Determination of the pressure that gives BaSrPdO3 (Imm2) a prescribed volume per atom

This entry determines the pressure at which BaSrPdO3 (Imm2) attains a volume per atom of 15.12 Å³, within a tolerance of 0.09 Å³. The calculations use MACE-MPA-0 and were run in MACE 0.3.16. Only the settings 0, 3, 6 and 12 GPa are accessible to calculation.

Starting at 0 GPa, one obtains 16.92 Å³. The next run uses 3 GPa and gives 16.35 Å³. This setting was chosen because the value so far was too high, and pressure lowers the volume per atom. On a linear estimate from the preceding two runs, the target should be met near 9.5 GPa. The next run is at 12 GPa, the nearest setting available, and gives 15.17 Å³. The result is thus close enough to the target, and the search is complete after three runs.